The question here is at which strain along [100] under uniaxial stress the band gap of ZnBe2CdO4 (Pm) reaches 3.01 eV, to within 0.01 eV. We answer it with HSE06@PBE calculations in GPAW 26.7.0. The geometries used here come from an earlier relaxation with PBEsol. We can run calculations at -1.5, -1, -0.5 and 0 % and at no other settings.

The first run, at 0 %, gives 3.07 eV.

The first run used the setting at one end of the range, and its value came out too high. That leaves only the settings on one side, so −1 % is tried next. It gives 3.01 eV.

This meets the target of 3.01 eV within the tolerance, so no further runs are needed.